A screen of films that contain tin by ionisation energy

In this part we want to find which of 16 films that contain tin has an ionisation energy of 7.72 eV, within 0.10 eV. The ionisation energy is calculated for one candidate at a time with PBEsol in GPAW.

For each candidate, the mean nearest-neighbour distance is known from previous calculations:

| candidate | crystal structure | film | mean nearest-neighbour distance (Å) |
|---|---|---|---|
| GeSnSeS(110) | Pmc2_1 | 8.8 Å | 2.4857 |
| HfSnS4(110) | Imma | 5.1 Å | 2.4020 |
| Ge3Sn2Te3S2(010) | Cm | 8.3 Å | 2.6655 |
| SnSiO4(100) | I-4 | 5.3 Å | 1.7124 |
| HfSnO4(100) | Cmmm | 10.2 Å | 2.0201 |
| ZnSnTe3(11-20) | R3m | 8.4 Å | 2.7490 |
| BaSn2PbS4(010) | – | 12 Å, Pb at the surface | 2.6406 |
| CdSnO3(0001) | R-3 | 20.0 Å | 2.0840 |
| TiSnS4(110) | – | 8 Å, S at the surface | 2.3843 |
| ZnSnP2(110) | I-42d | 4.0 Å | 2.3551 |
| SnO2(100) | I4/m | 10.7 Å | 2.0359 |
| Cd2SnO4(010) | – | 10 Å, Cd at the surface | 2.0950 |
| Sn3Te2Se(10-10) | P-3m1 | 7.6 Å | 2.8732 |
| SnPbSeS(11-20) | R3m | 10.5 Å | 2.6793 |
| GeSnO4(010) | P2_1/c | 9.8 Å | 1.8890 |
| Cs2SnCl6(110) | Fm-3m | 14.6 Å | 2.6952 |

For films that contain tin, a larger mean nearest-neighbour distance usually goes along with a lower ionisation energy, based on earlier results. This helped us choose the next candidate.

First we calculated SnO2(100): 7.26 eV. That falls short of the target. Moving to a smaller mean nearest-neighbour distance, we tried GeSnO4(010) at 1.8890 Å, which gives 7.70 eV. So this is the crystal we were looking for.